### Tuning the volume per atom of Rb2PtS2 (Immm) by strain along [100] under uniaxial stress

Which strain along [100] under uniaxial stress brings the volume per atom of Rb2PtS2 (Immm) to 26.91 Å³, within 0.02 Å³? PBE calculations in SIESTA 5.4.2 are made at several settings to find out. The available settings are limited to -3.6, -2.4, -1.2 and 0 %.

Starting at −3.6 % gives a value of 26.48 Å³.

It is known that stretching a crystal usually gives it more volume. The value so far being too low, −2.4 % was chosen next and gave 26.62 Å³.

A linear estimate from the last two results puts the target near +0.1 %. The closest setting is 0 %, which gives 26.91 Å³.

The value is close enough to the target, so no further run is needed. The search took three runs.